The task is set for Y2Sc3InN6 (C2/m). At which share of Sc replaced by Al does its band gap come to 1.19 eV, within 0.05 eV? Calculations with r2SCAN+rVV10 in VASP 6.6.1 are used to answer this. Before these calculations, the structures had been relaxed with r2SCAN. Runs are possible only at 0, 33.3, 66.7 and 100 %.

The search is started at 100 %. The result is 1.88 eV. Too high a value was returned by the first run. That run had been made at an extreme setting. For this reason the remaining candidates all lie on one side, and 66.7 % is taken next. The result is 1.46 eV. A straight line through the last two results points to about 45 %. The closest available setting, 33.3 %, gives 1.22 eV. This is within the tolerance, and the search ends.